The question here is which of 13 single layers that contain selenium has an electron affinity of 4.3 eV, within 0.1 eV. I calculated the electron affinity for one candidate at a time with PBEsol in Quantum ESPRESSO. Earlier calculations provide the following values of the band gap for the candidates.

```
candidate    band gap (eV)
MgAl2Se4              1.26
ZrHf2SeS5             0.96
Zr4TeSe3S4            0.31
Zr2Hf4Se11S           0.43
GeSnSe2               0.97
SnPHSe3               1.40
ScSb2Se4Br            0.93
VReSe4                1.14
Hf3Se5S               0.84
Zr3Se4S2              0.52
HfPtSe2S2             0.50
GeSnSe2S2             0.41
GaIn2Se3              1.64
```

Among single layers that contain selenium, a larger band gap has mostly gone with a smaller electron affinity in earlier results. This guided the choice of candidates. A first calculation for Zr2Hf4Se11S gave 5.1 eV. The value was too high. Hf3Se5S has a larger band gap (0.84 eV) and gave 5.6 eV. With Hf3Se5S, the value moved away from the target instead of toward it, so the band gap cannot be the only factor. As the result was above the target, the next candidate needed a larger band gap. GaIn2Se3, with 1.64 eV, gave 4.3 eV. Its value matches the target of 4.3 eV within the tolerance, so this is the crystal I was looking for.